We look for a crystal with an ionisation energy of 5.05 eV, within 0.10 eV, among 13 films that contain sulfur. Each candidate is calculated separately with PBE, using GPAW. All crystals were first relaxed with r2SCAN, and the calculations were then performed on the relaxed structures.

The band gap of each candidate is already known from earlier calculations and is listed in the table below.

| candidate | crystal structure | film | band gap (eV) |
|---|---|---|---|
| CdHgS2(100) | Pmn2_1 | 8.5 Å | 1.413 |
| CsCrS2(11-20) | R-3m | 7.3 Å | 0.186 |
| CdHgTeS(11-20) | P3m1 | 8.7 Å | 1.178 |
| GeSnSeS(11-20) | R3m | 8.0 Å | 0.926 |
| ZnS(001) | P4_2/mnm | 15.2 Å | 2.399 |
| K2S(111) | antifluorite | 17.0 Å | 1.949 |
| SnSeS(110) | Imma | 10.6 Å | 0.621 |
| MgCdSeS(11-20) | P3m1 | 6.3 Å | 2.433 |
| Zn2BeSeS2(010) | Imm2 | 16.7 Å | 2.645 |
| CdS(110) | zinc blende | 12.4 Å | 1.500 |
| PbS(11-20) | P6_3mc | 6.2 Å | 1.160 |
| NaYS2(11-20) | R-3m | 9.8 Å | 1.873 |
| CuInS2(110) | I-42d | 9.7 Å | 0.669 |

Previous work on films that contain sulfur indicates that a larger band gap usually accompanies a higher ionisation energy. This relation helps decide which candidate to try next.

The first calculation, for CdHgS2(100), yields an ionisation energy of 5.93 eV. As the result exceeds the target, we turn to a crystal with a smaller band gap, namely GeSnSeS(11-20) (0.926 eV), which yields 4.59 eV. A straight line through the last two results puts the target at a band gap of about 1.093 eV. Of the crystals left, PbS(11-20) comes nearest (1.160 eV), and it gives 5.02 eV. The result falls within the tolerance, so this crystal is the one sought, found after three runs.